Goal: among 14 crystals of four elements, find one with a formation energy of -2.477 eV/atom within 0.100 eV/atom. The formation energy is computed with r2SCAN in VASP 6.6.1 for one candidate after another. I collected the volume per atom of the candidates from earlier calculations in the following table.

| candidate | structure | volume per atom (Å³) |
|---|---|---|
| HfTaVC2 | R3m | 12.5 |
| CaCdC2O6 | P2_1/c | 12.2 |
| Al6Sb4AsP | Pm | 26.7 |
| V2MnRuO6 | R3 | 10.1 |
| LaZrNO2 | Imma | 14.1 |
| BaCaTi2O6 | P4/mmm | 12.1 |
| InAgTeS | I2_12_12_1 | 28.9 |
| Na2SrPbS4 | I-42m | 26.0 |
| AlInAg2Se4 | Pm | 26.6 |
| NbAlPb2O6 | Pmm2 | 12.3 |
| GaIn2As2P5 | R3m | 23.2 |
| Tl6SiGeF14 | Cmmm | 16.7 |
| LaY3Zr4O14 | R-3m | 13.5 |
| Sr3HfSn2O9 | P4/mmm | 13.6 |

My choice follows a trend from earlier results for crystals of four elements: a larger volume per atom mostly means a higher formation energy.

I began with Sr3HfSn2O9. Its formation energy comes out as -2.899 eV/atom. Since the result is below the target, I picked a crystal with a larger volume per atom: Tl6SiGeF14, at 16.7 Å³. It gives -2.516 eV/atom. That is within tolerance of the target, so this is the crystal the search was for.